**Searching among crystals that contain sulfur for a given electronic permittivity**

Which of 14 crystals that contain sulfur has an electronic permittivity of 6.217, to within 0.200? The electronic permittivity is calculated with PBE+D3(BJ) in Quantum ESPRESSO, one candidate at a time.

We begin with the minimum direct gap of each candidate, known from previous calculations and set out below.

| candidate | structure | minimum direct gap (eV) |
|---|---|---|
| SiS2 | CdI2 type | 1.972 |
| Al4SeS3 | P3m1 | 2.373 |
| Rb2S | antifluorite | 2.470 |
| Al4TeSe2S | P3m1 | 1.332 |
| AlPS4 | P-42c | 2.787 |
| SbSBr | Pnma | 1.808 |
| SiSeS | P3m1 | 1.450 |
| MgS | rock salt | 3.954 |
| Al2SeS | P-6m2 | 2.346 |
| GaSBr | Pmmn | 1.478 |
| AlPS4 | I222 | 2.539 |
| SiS2 | Ibam | 2.996 |
| SiS2 | P4_2/nmc | 1.909 |
| Be3CS | P3m1 | 2.112 |

Among crystals that contain sulfur, a larger minimum direct gap has mostly gone with a lower electronic permittivity in earlier results, and this guides which candidate to try.

The search opens with GaSBr, which gives 6.426.

That is too high, so we turn to a crystal with a larger minimum direct gap: SbSBr, whose minimum direct gap is 1.808 eV. It gives 8.786.

The value for SbSBr lies further from the target than before. The minimum direct gap is evidently not all that counts, and we proceed. Since the value is too high, we choose AlPS4 (P-42c), with a larger minimum direct gap of 2.787 eV, and obtain 4.658.

A straight line through the last two results puts the target at a minimum direct gap of about 2.417 eV. Of the candidates left, Al4SeS3 (2.373 eV) comes nearest, and it gives 6.182.

The search is complete: Al4SeS3 gives 6.182, found after four runs.